### A crystal of the required Young's modulus among crystals that contain carbon

We searched among 10 crystals that contain carbon for one with a Young's modulus of 208.31 GPa, within 30.00 GPa, calculating the Young's modulus of one candidate at a time with Tersoff in LAMMPS 22 Jul 2025.

From earlier calculations, the mean nearest-neighbour distance was available for all candidates, as shown here.

| candidate | mean nearest-neighbour distance (Å) |
|---|---|
| SiC (zinc blende) | 1.888 |
| SiC (I-4m2) | 1.821 |
| Si9C (Imm2) | 2.163 |
| Si7C (P-43m) | 2.080 |
| SiC (wurtzite) | 1.888 |
| SiC (P6_3mc) | 1.871 |
| SiC3 (Imm2) | 1.623 |
| Si9C (R3m) | 2.209 |
| Si3C (Imm2) | 1.906 |
| SiC7 (P-43m) | 1.616 |

For crystals that contain carbon, earlier results indicated that a larger mean nearest-neighbour distance mostly went with a lower Young's modulus. We used this to choose among the candidates.

The search started with Si7C. Its Young's modulus was 177.77 GPa. The value lay below the target, so the search moved to a smaller mean nearest-neighbour distance. For SiC (zinc blende), with 1.888 Å, the calculation gave 428.58 GPa. Being too high, the result led to the choice of Si3C, a crystal with a larger mean nearest-neighbour distance of 1.906 Å, which yielded 223.04 GPa. This crystal fell within the tolerance, so the search was complete after three runs.